### Finding the shear strain between [1-100] and [0001] that gives SiO2 (P3_221) a wanted minimum optical phonon frequency

The task: find the shear strain between [1-100] and [0001] at which SiO2 (P3_221) has a minimum optical phonon frequency of 125.58 cm⁻¹, to within 0.50 cm⁻¹. Each run is an r2SCAN calculation in the unnamed code. Keep in mind that runs can be done at 0, +2.25, +4.5 and +6.75 % and nowhere in between.

The first run, at 0 %, gives 129.30 cm⁻¹. The first result, taken at an end of the range, was too high. That leaves settings on one side only, so we go on with +4.5 %, which yields 125.60 cm⁻¹. That meets the target: +4.5 % gives 125.60 cm⁻¹, after two runs.